We want the share of Te replaced by Se at which CaTe (rock salt) has a bulk modulus of 44.8 GPa, within 0.6 GPa. To find it, runs are made with LDA in CP2K. Calculations can be run only at the following settings: 0, 25, 50, 75 and 100 %.

A first calculation at 25 % yields 47.0 GPa. That is too high, and one run does not show which way to go, so a second run is made at 0 %. It gives 44.7 GPa. The value lies inside the tolerance, so the search finishes with two runs.